The aim is to find the share of As replaced by Bi at which YAs (rock salt) has a transverse speed of sound of 2.589 km/s (within 0.060 km/s), using PBEsol calculations carried out with VASP. Runs are restricted to 0, 25, 50, 75 and 100 %.

Starting at 0 %, the calculation yields 3.102 km/s.
The first run was made at one end of the available range, and its result was too high. Only settings on one side of it therefore remain, and the next run uses 50 %, which gives 2.424 km/s.
As 0 % and 50 % give results on either side of the target, the search continues at 25 %, which lies between them. The value there is 2.738 km/s.
For the neighbouring settings 25 % and 50 %, the results lie on either side of 2.589 km/s, yet neither is close enough. The search therefore ends without a match. The nearest result, 2.738 km/s, belongs to 25 %, and a linear estimate puts the target at about 37 %.

All runs described above are listed below in the order in which they were made.

| share replaced (%) | transverse speed of sound (km/s) |
|---|---|
| 0 | 3.102 |
| 50 | 2.424 |
| 25 | 2.738 |